### Finding the biaxial strain in the (001) plane that gives WP2 (Cmc2_1) the wanted mean nearest-neighbour distance

Here we search for the biaxial strain in the (001) plane at which the mean nearest-neighbour distance of WP2 (Cmc2_1) equals 2.266 Å to within 0.001 Å, using HSE06 in the unnamed plane-wave code. Calculations are only available at the following settings: -2, -1, 0, +1 and +2 %.

To begin with, we calculate at 0 % and get 2.258 Å.

So far the result is too low. We know that stretching a crystal usually moves its atoms apart, and that points the search toward +1 %. The run with +1 % gave 2.266 Å.

This meets the target of 2.266 Å within the tolerance, so no further runs are needed.